# Picking a crystal by its effective hole mass from crystals that contain aluminium

We search 9 crystals that contain aluminium for one with an effective hole mass of 1.54 mₑ, allowing 0.05 mₑ either way. Each candidate is calculated on its own, with PBE+D3 in VASP. Keep in mind that the structures were first relaxed with PBEsol, and only then were the values calculated with another method. Each candidate's band gap is known from earlier calculations, as shown in this table:

| candidate | structure | band gap (eV) |
|---|---|---|
| AlInS3 | R3c | 1.7 |
| AlGa5N6 | P3m1 | 2.2 |
| Al4AsP3 | Amm2 | 1.3 |
| AlGaInN3 | P2_1 | 1.7 |
| LaAlO3 | Imma | 3.8 |
| Al3As2P | I-4m2 | 1.5 |
| AlIn4As3P2 | I-4m2 | 0.5 |
| Al4GaAs5 | I-4 | 1.5 |
| Al2PBr | Pmn2_1 | 1.3 |

For crystals that contain aluminium, a larger band gap mostly goes with a larger effective hole mass, as earlier results show. That helps us decide which candidate to try.

For Al4GaAs5, the first one we try, the effective hole mass is 0.21 mₑ. To bring the value up, we go to a crystal with a larger band gap: LaAlO3, at 3.8 eV. This gives 1.56 mₑ. We have found our crystal, so the search is finished.